Which of the silicon-doped crystals comes closest to the target substitution energy

The question for this part of the work was which of 15 silicon-doped crystals reaches a substitution energy of -2.00 eV, within 0.10 eV. We answered it with SevenNet-0+D3(BJ) calculations in SevenNet, one candidate after another.

The table below lists the change in volume per atom of the candidates, taken from calculations carried out earlier.

| candidate | crystal structure | defect | change in volume (%) |
|---|---|---|---|
| Ga4As3P | R3m | Si-doped, −0.5% biaxial strain in the (0001) plane, cell of 32 atoms | -0.4 |
| RbZn4As3 | P4/mmm | Si-doped, cell of 32 atoms | -1.6 |
| Bi2Te2S | R-3m | Si-doped, cell of 35 atoms | -1.4 |
| AlIn2AsP2 | P3m1 | Si-doped, cell of 24 atoms | 0.0 |
| Al2GaSb3 | I-4m2 | Si-doped, cell of 30 atoms | -1.5 |
| Sc2GaN3 | P-3m1 | Si-doped, cell of 24 atoms | -2.3 |
| Al3GaO6 | R3 | Si-doped, cell of 40 atoms | -0.5 |
| Na7Al3O8 | P-1 | Si-doped, cell of 36 atoms | 0.2 |
| Al2CdS4 | I-4 | Si-doped, cell of 35 atoms | -0.6 |
| Al2GaInO6 | R3 | Si-doped, cell of 40 atoms | -2.4 |
| Ga2SbAs | P3m1 | Si-doped, cell of 36 atoms | -1.5 |
| Sc4AlN5 | R-3m | Si-doped, cell of 40 atoms | 3.8 |
| Ga5InP6 | Pmm2 | Si-doped, cell of 24 atoms | -1.1 |
| Ga3InSe4 | P3m1 | Si-doped, cell of 32 atoms | -0.8 |
| Ga6AsP5 | R3 | Si-doped, cell of 24 atoms | -1.3 |

Among silicon-doped crystals, a larger change in volume per atom has generally gone together with a higher substitution energy in earlier results, so the search was steered accordingly. We began with Si-doped Bi2Te2S and obtained a substitution energy of 0.94 eV. Since the value lay above the target, the next candidate was Si-doped Al2GaInO6, which has a smaller change in volume per atom of -2.4 %, and its calculation returned -1.95 eV. The search therefore stopped with this crystal as the one being looked for.